We searched for the pressure at which the lattice parameter c of Zr (hcp) equals 5.072 Å to within 0.003 Å. All runs used PET-OMAD-S as implemented in UPET 0.3.1. No setting other than 0, 1.5, 3 and 4.5 GPa is accessible to the calculations.

The initial run at 4.5 GPa resulted in 5.054 Å. So far the result is too low. It is known that pressure usually shortens the lattice parameters. The search therefore moves to 3 GPa. There the value is 5.071 Å. This meets the tolerance. In total, the search required two runs.